### H2C5S2N2 (P2_1/c): setting the band gap by pressure

For H2C5S2N2 (P2_1/c), the question is which pressure gives a band gap of 2.804 eV, to within 0.050 eV. It is answered with DD-RSH-CAM calculations in VASP 6.6.1. Before the calculations, the structures were relaxed using HSE06+D3. The choice of setting is confined to 0, 2, 4 and 6 GPa.

Starting at 0 GPa gives 3.515 eV. The search began at one end of the range, where the value came out too high. Moving to the only side left, 2 GPa gives 3.114 eV. A linear estimate from the last two runs puts the target near 3.5 GPa. The closest setting available, 4 GPa, gives 2.833 eV. The result is close enough to the target, and no further runs are needed.

The table below gives every run, in chronological order.

| pressure (GPa) | band gap (eV) |
|---|---|
| 0 | 3.515 |
| 2 | 3.114 |
| 4 | 2.833 |